Which of 11 films that contain bismuth has a band gap of 1.7 eV, to within 0.1 eV? To answer this, candidates are calculated one after another with r2SCAN, using the unnamed code. Earlier calculations give the following values of the mean nearest-neighbour distance for the candidates.

```
candidate,crystal structure,film,mean nearest-neighbour distance (Å)
Bi2As(11-20),–,"14 Å, As at the surface",2.7147
InBiS2(100),–,"12 Å, S at the surface",2.5960
Zr6GeBi2(10-10),P-62m,13.2 Å,2.8484
AlInBi2(010),Amm2,12.1 Å,2.9262
NbBiO4(110),Cmc2_1,11.3 Å,1.9755
Ga4CdBi4S(010),R3m,6.6 Å,2.6295
Bi2SeO6(110),Ccce,5.3 Å,1.8633
CdSiBi2(110),I-42d,4.6 Å,2.6585
Co2Sn3Bi(101),–,"8 Å, Bi at the surface",2.6016
Sc2BiP(11-20),P6_3/mmc,3.8 Å,2.6391
CuBiTeO(100),P4/nmm,6.0 Å,2.3578
```

The choice among the candidates draws on earlier results for films that contain bismuth, in which those with a larger mean nearest-neighbour distance mostly have a smaller band gap. The first candidate is Co2Sn3Bi(101), whose band gap comes out as 0.0 eV. As the value is too low, the search moved to a smaller mean nearest-neighbour distance, taking NbBiO4(110) (1.9755 Å). The outcome was 3.0 eV. A straight line through the last two results places the target at a mean nearest-neighbour distance of about 2.2468 Å. Of the remaining candidates, CuBiTeO(100) comes nearest, at 2.3578 Å, and it gave 0.0 eV. The search is complete, and it has not produced a match. Taking the results to date and the guiding rule into account, the mean nearest-neighbour distance of the wanted crystal should be between 1.9755 Å and 2.3578 Å. The untried candidates do not include any with a value in that interval. The closest result obtained was 3.0 eV, for NbBiO4(110).